### Single layers with a prescribed band gap

This entry seeks, among 10 single layers, one with a band gap of 1.47 eV, within 0.10 eV. The band gap is calculated for one candidate at a time with revPBE in SIESTA.

The table lists the mean nearest-neighbour distance for each candidate, known from earlier calculations.

| candidate | mean nearest-neighbour distance (Å) |
|---|---|
| GeP | 2.399 |
| PbO | 2.395 |
| AlBN2 | 1.552 |
| Al3BN4 | 1.637 |
| MoSe2 | 2.581 |
| Ge6As5P | 2.497 |
| VBrO | 2.169 |
| CoTe2 | 2.604 |
| ZrHfTe2Se2 | 2.786 |
| NiO | 1.935 |

In earlier results for single layers, crystals whose mean nearest-neighbour distance is larger mostly had a smaller band gap. The search follows this rule within the family. Starting with ZrHfTe2Se2 gives 0.00 eV. The value is below the target. A candidate with a smaller mean nearest-neighbour distance, GeP at 2.399 Å, gives 1.65 eV. Too high a value calls for a larger mean nearest-neighbour distance. The candidate Ge6As5P, with 2.497 Å, is calculated next and gives 1.51 eV. This is the crystal the search was looking for, found after three runs.